To find the biaxial strain in the (010) plane that gives ZrHfN2 (Pmma) a mean nearest-neighbour distance of 2.265 Å (within 0.006 Å), we ran a series of r2SCAN calculations in VASP. Only the settings -3.6, -2.4, -1.2 and 0 % can be used here, so any value in between has to be judged from these runs.

A first calculation at 0 % returns 2.276 Å. The current value is too high, and stretching a crystal usually moves its atoms apart. This points to -1.2 % as the next setting. The run gives 2.248 Å. Neither -1.2 % nor 0 % gives a result within the tolerance, although the target of 2.265 Å falls between them and no setting lies in between. The nearer one is 0 %, with 2.276 Å. Linear interpolation suggests the target would be reached at about -0.5 %.